# Screening crystals that contain copper by formation energy

Goal of this workflow: among 11 crystals that contain copper, find one whose formation energy is within 0.0600 eV/atom of -1.8403 eV/atom. The candidates are calculated one at a time in the unnamed code at the r2SCAN level.

For every candidate the mean atomic mass is known in advance, as shown here.

| candidate | structure | mean atomic mass (u) |
|---|---|---|
| AlCu2Ru | F-43m | 63.8 |
| NiCu2Ag | F-43m | 73.4 |
| CdCu2SiSeO3 | Cm | 49.3 |
| TaCu3S4 | P-43m | 62.5 |
| CuIr3 | P-6m2 | 160.1 |
| InCu6Sn | Pmm2 | 76.9 |
| CuInS2 | I-42d | 60.6 |
| TaAlNiCu | P4mm | 82.5 |
| TiAlCu2 | Heusler | 50.5 |
| Cu2HgSiTeSeS2 | Cm | 78.3 |
| SrCuO2 | Cmcm | 45.8 |

In earlier results for crystals that contain copper, the formation energy was mostly higher where the mean atomic mass was higher. We use that to pick the next candidate.

Our first calculation is for TaCu3S4, with a result of -0.7409 eV/atom. Too high, so we pick a candidate with a lower mean atomic mass. SrCuO2 has 45.8 u and gives -1.8011 eV/atom. The calculation for SrCuO2 gives -1.8011 eV/atom, so the target is met. In all, two runs were needed.